## A search among crystals that contain nitrogen for a given density

We ask which of 9 crystals that contain nitrogen has a density of 6.07 g/cm³, within 0.20 g/cm³, and calculate the density one candidate at a time with PBE in VASP 6.6.1.

The following table lists the mean atomic mass, known beforehand for every candidate.

```
candidate,structure,mean atomic mass (u)
GeSn2N2,I4/mmm,67.61
Li3Si2N,R-3m,15.17
Sc2GaN3,P-6m2,33.61
ZnSn4N,P-6m2,92.37
Nb3BN2,P6/mmm,52.92
Al2RuCN2,P4/mmm,32.51
Al3N,Aem2,23.74
ScGa2N3,Immm,37.74
GaIn3Sb2N2,P-4m2,85.71
```

The search draws on earlier results for crystals that contain nitrogen, in which the density is mostly higher where the mean atomic mass is higher.

We begin with Al3N, which gives 2.67 g/cm³. The result falls short of the target. We therefore pick GaIn3Sb2N2, whose mean atomic mass is higher at 85.71 u, and obtain 6.03 g/cm³. That matches the target of 6.07 g/cm³, and the search stops after two runs.